### Selecting, from crystals that contain zirconium, a crystal of given maximum zone-centre phonon frequency without LO shift

This section searches 10 crystals that contain zirconium for one whose maximum zone-centre phonon frequency without LO shift equals 624 cm⁻¹, allowing a deviation of 30 cm⁻¹. Each candidate is calculated separately in SIESTA with RPBE.

Each candidate is listed below together with its mean atomic mass, which is already known.

```
candidate                  mean atomic mass (u)
ZrSiO4 (F-43m)                               31
ZrGe2Sn (P-4m2)                              89
ZrH2 (I4/mmm)                                31
ZrW2Mo (P2/m)                               139
BaZrO3 (cubic perovskite)                    55
Zr4Cu3Ir (P4/mmm)                            93
ZrN (rock salt)                              53
ZrO2 (P4_2/nmc)                              41
ZrSiS (P4/nmm)                               50
Zr4Co4Sb3As (P-43m)                          87
```

Earlier results for crystals that contain zirconium show that those with a higher mean atomic mass mostly have a lower maximum zone-centre phonon frequency without LO shift. This tendency guides the choice of candidates here.

The search begins with Zr4Co4Sb3As, for which the calculation gives 255 cm⁻¹.

The result is below the target, which points to a crystal with a lower mean atomic mass. For ZrN, with a mean atomic mass of 53 u, the value obtained is 465 cm⁻¹.

To raise the result, a candidate with a lower mean atomic mass is selected, namely ZrSiO4 (31 u). It yields 1018 cm⁻¹.

Linear estimation from the two latest results indicates a mean atomic mass of about 47 u. Of those remaining, ZrSiS (50 u) is the nearest, and it gives 337 cm⁻¹.

Drawing a straight line through the two most recent results, the target corresponds to a mean atomic mass of roughly 42 u. Among the candidates left, ZrO2, with 41 u, lies closest, and its calculation gives 613 cm⁻¹.

As this value is within the tolerance of the target, the search is concluded, and this crystal is the one sought.